Among 12 films that contain oxygen, one with an ionisation energy of 5.139 eV (tolerance 0.090 eV) is sought. Each candidate is calculated separately, r2SCAN+D3(BJ) in the unnamed plane-wave code. Known band gaps of the candidates, from earlier calculations:

| candidate | crystal structure | film | band gap (eV) |
|---|---|---|---|
| Li2VO2F(110) | C2/m | 7.9 Å | 0.645 |
| KLaHf2O6(100) | I-42m | 11.4 Å | 4.296 |
| InGaZnO4(11-20) | R3m | 6.6 Å | 2.128 |
| Zn2SiO4(010) | Pbam | 4.7 Å | 2.155 |
| ZnGeO3(10-11) | R-3 | 12.4 Å | 2.452 |
| InBiO3(11-20) | R3c | 8.8 Å | 2.550 |
| AlCuO2(10-10) | P6_3/mmc | 7.4 Å | 1.680 |
| Rh2O3(0001) | R-3c | 14.0 Å | 0.726 |
| ScAlO3(11-20) | R3c | 10.2 Å | 4.482 |
| NbAlO4(010) | Pbcn | 11.3 Å | 3.206 |
| SnO2(001) | rutile | 9.7 Å | 1.252 |
| ZrHfO4(100) | Pmmn | 5.4 Å | 3.050 |

In earlier results for films that contain oxygen, band gap and ionisation energy mostly rise together: a larger band gap goes with a higher ionisation energy. The next candidate is chosen on that basis.

The search starts at KLaHf2O6(100), which gives an ionisation energy of 6.187 eV. To bring the value down, NbAlO4(010) is chosen for its smaller band gap (3.206 eV). Result: 7.129 eV. NbAlO4(010) went the wrong way despite its band gap, so the band gap alone does not decide. Continuing. To bring the value down, SnO2(001) is chosen for its smaller band gap (1.252 eV). Result: 6.820 eV. Above target. Next is Li2VO2F(110), with a smaller band gap of 0.645 eV: 3.195 eV. A linear estimate puts the target at a band gap of about 0.971 eV. Rh2O3(0001) comes nearest with 0.726 eV and yields 5.086 eV. This crystal is the one that was looked for, and the search ends.